The question was which of 12 crystals that contain aluminium came to a formation energy of −2.917 eV/atom, within 0.100 eV/atom. Candidates were calculated one after the other with LDA in VASP 6.6.1.

The table below records the volume per atom of the candidates, taken from earlier calculations.

| candidate | structure | volume per atom (Å³) |
|---|---|---|
| LiAlO2 | P6_3/mmc | 9.5 |
| AlCu | Pmma | 12.6 |
| Lu2ScAlO6 | P-6m2 | 11.7 |
| ScAlGaInO6 | R3 | 10.3 |
| TiAl2 | I4_1/amd | 15.2 |
| GaAlSb2 | R-3m | 22.8 |
| AlAs | NiAs type | 17.7 |
| LaAl2BiO6 | R32 | 10.5 |
| AlCo2Mo | Heusler | 12.0 |
| TaAl6W | P4/mmm | 15.0 |
| Al2CuIr | Heusler | 13.0 |
| InAlN2 | P3m1 | 12.6 |

The next candidate was chosen using earlier results for crystals that contain aluminium, in which a larger volume per atom mostly came with a higher formation energy.

First candidate: TiAl2. Its formation energy came out as −0.458 eV/atom. Above target, so the search went to ScAlGaInO6, whose volume per atom of 10.3 Å³ is smaller. Result: −2.860 eV/atom. Its result lay within the tolerance, so this was the crystal looked for. The search ended after two runs.